The aim is to find, among 9 films with (100) faces, a crystal whose net spin moment per atom is 0.86 μB to within 0.03 μB. Candidates are calculated one after another using PBE in SIESTA. Values of the density of states near the Fermi level, known from earlier calculations, are listed for all candidates below.

```
candidate       crystal structure                    film  DOS within 0.2 eV of the Fermi level (states/eV per atom)
FePd3(100)                   Pmmn                   8.9 Å                                                       0.80
LuMnCoSi2(100)              I-4m2                   7.7 Å                                                       0.86
TiVO4(100)                  I-4m2                   3.8 Å                                                       0.57
MnCo2B3(100)                    –  8 Å, Mn at the surface                                                       0.50
Mn2SiGe(100)                 P2_1                  13.8 Å                                                       0.78
CoCu2(100)                 I4/mmm                   4.9 Å                                                       0.77
ZrCoH3(100)                  Cmcm                   3.5 Å                                                       0.36
FeNiPt(100)                  Imm2                   5.4 Å                                                       1.10
SrFe2As2(100)              I4/mmm                   7.9 Å                                                       0.86
```

In earlier results for films with (100) faces, the density of states near the Fermi level and the net spin moment per atom mostly rise together, so that a higher density of states near the Fermi level tends to accompany a larger net spin moment per atom. This informs the choice of candidate.

1. For the first candidate, FePd3(100), the net spin moment per atom comes out as 1.03 μB.
2. The value lies above the target. Moving to a lower density of states near the Fermi level, the next choice is CoCu2(100) (density of states near the Fermi level: 0.77 states/eV per atom), with the result 0.58 μB.
3. Being too low, the last result points to a higher density of states near the Fermi level. Mn2SiGe(100), with 0.78 states/eV per atom, is calculated next and gives 0.86 μB.

With this result inside the tolerance, the crystal is identified and the search stops.